### Ca2ZnO3 (Immm): band gap as controlled by biaxial strain in the (001) plane

Target: a band gap of 2.584 eV ± 0.020 eV for Ca2ZnO3 (Immm). The setting varied is biaxial strain in the (001) plane, and each run is a PBE calculation in GPAW. The available settings are limited to 0, +1.2, +2.4 and +3.6 %.

A first calculation at 0 % returns 2.654 eV. The first run used a setting at one end of the available range, and its value was too high. Only settings on one side therefore remain, and the next is +1.2 %, which gives 2.575 eV.

The value is accepted, being within the tolerance, and the search ends. For exactly 2.584 eV, interpolation between runs gives a setting of about +1.06 %.